For a set of 14 crystals of space group P-3m1, a candidate with a transverse speed of sound of 1.3 km/s, within 0.1 km/s, was sought. The calculations were performed with VASP and PBEsol, one candidate at a time. For each candidate, the mean nearest-neighbour distance obtained in earlier calculations is summarized in the table below.

| candidate | mean nearest-neighbour distance (Å) |
|---|---|
| Ti2CN4 | 1.6410 |
| AlCu2Ag | 2.5867 |
| CuPdSb2 | 2.6730 |
| LuY2N3 | 2.3938 |
| Hf2SN2 | 2.2346 |
| Cs2BrCl | 3.5154 |
| Sc2Ga3InN6 | 2.1715 |
| CaCd2As2 | 2.7609 |
| Al2CuRu3 | 2.5422 |
| Mg3Sb2 | 2.8771 |
| Ti3Al2Mo | 2.6739 |
| Sc2Al3Ni | 2.7087 |
| Ga3Pt2 | 2.5240 |
| Hf2TiC2N | 2.2263 |

Candidates were selected with the help of earlier results for crystals of space group P-3m1, which show that a larger mean nearest-neighbour distance mostly coincides with a lower transverse speed of sound.

The search was started with CaCd2As2, giving 2.3 km/s.

The result lay above the target. Accordingly, a candidate with a larger mean nearest-neighbour distance was selected, namely Cs2BrCl (3.5154 Å), which gave 1.3 km/s.

This crystal matches the target of 1.3 km/s within the tolerance and was accordingly taken as the result of the search.